We look for the strain along [110] under uniaxial stress at which the Fermi velocity of Mn3Ga (Fm-3m) reaches 1.73 ×10⁵ m/s, within 0.02 ×10⁵ m/s, and answer this with PBEsol calculations in the unnamed code. At present the workflow accepts just the settings 0, +1.5, +3 and +4.5 %.

At +1.5 %, the first calculation yields 1.60 ×10⁵ m/s. This is too low, and one run does not show which way to go, so we make a second run at +3 %. It gives 1.72 ×10⁵ m/s. The result matches 1.73 ×10⁵ m/s within the tolerance, and the search stops after two runs.